The task is to find, among 9 crystals of space group Fm-3m that contain oxygen, a crystal with a density of states near the Fermi level of 0.71 states/eV per atom, within 0.01 states/eV per atom. Candidates are calculated one at a time with r2SCAN+rVV10 in VASP. The geometries used here had been relaxed with r2SCAN. The table below gives the known mean atomic mass of each candidate.

```
candidate  mean atomic mass (u)
Sr2TiCrO6                  37.1
Sr2LaZrO6                  50.1
La2CrNiO6                  48.5
Sr2CrGeO6                  39.6
Sr2CrPbO6                  53.0
Sr2LaTiO6                  45.8
Sr2LaHfO6                  58.9
Sr2HfCrO6                  50.2
Sr2CrSnO6                  44.2
```

Earlier results for crystals of space group Fm-3m that contain oxygen show that a higher mean atomic mass mostly comes with a higher density of states near the Fermi level. This trend guides the choice of candidates.

The first candidate is Sr2HfCrO6, with a calculated density of states near the Fermi level of 0.40 states/eV per atom. With the result too low, the search turns to a higher mean atomic mass. Sr2LaHfO6, with 58.9 u, gives 0.71 states/eV per atom. The search ends here, since this crystal meets the target within the tolerance.